I want to know at which biaxial strain in the (10-10) plane the minimum optical phonon frequency of MoN (WC type) reaches 282.69 cm⁻¹, within 3.00 cm⁻¹. I answer this with SevenNet-0 calculations in SevenNet 0.13.0. The available runs cover -3, -2, -1 and 0 % and nothing in between.

The first run, at 0 %, gives 213.68 cm⁻¹. My first run used a setting at one end of the available range, and the value came out too low. That left only the settings on one side. I ran -1 % next, and it gave 225.38 cm⁻¹. Right direction, but not far enough. At -2 % the result is 234.89 cm⁻¹. I go further in the same direction, to -3 %, and obtain 282.16 cm⁻¹. This lies close enough to the target of 282.69 cm⁻¹, and I stopped after four runs.